To find where the minimum optical phonon frequency of Al4C3 (R-3m) comes to 173.9 cm⁻¹, within 0.6 cm⁻¹, we vary the shear strain between [0001] and [11-20] and calculate each setting with HSE06 in the unnamed code. Only the settings 0, +1.8, +3.6 and +5.4 % are available for calculation.

The search opens at 0 % with a result of 177.8 cm⁻¹. No setting lies past the first one, and that first run gives a value that is too high. The search therefore turns to the remaining side and tries +3.6 %, which produces 172.8 cm⁻¹.

The results at 0 % and +3.6 % enclose the target. At +1.8 %, between the two, the value is 175.6 cm⁻¹. The target of 173.9 cm⁻¹ lies between the results for +1.8 % and +3.6 %, two neighbouring settings, yet neither result falls within the tolerance. The closer one is +3.6 %, with 172.8 cm⁻¹. A straight line between the two results reaches the target at about +2.9 %.